We are looking among 9 crystals of space group P4/nmm that contain sulfur for one with an elastic constant C44 of 6.64 GPa, to within 1.00 GPa. Each candidate is calculated separately with PBEsol in VASP 6.6.1. The table below lists the formation energy of each candidate, taken from earlier calculations.

| candidate | formation energy (eV/atom) |
|---|---|
| BaCuSF | -2.11 |
| RbAgS | -0.61 |
| CsKS | -1.07 |
| BaAgSF | -2.08 |
| RbKS | -1.02 |
| RbLiS | -1.23 |
| NaCuS | -0.65 |
| ZrSiS | -1.34 |
| CsLiS | -1.23 |

A useful guide for crystals of space group P4/nmm that contain sulfur: in earlier results, a higher formation energy mostly came with a lower elastic constant C44. We choose candidates with this in mind.

1. Our first calculation is for CsLiS: 14.82 GPa.
2. Above target, so we go to CsKS, whose formation energy is higher at -1.07 eV/atom. Result: 6.21 GPa.

That is close enough to 6.64 GPa, and this crystal is the one we were after.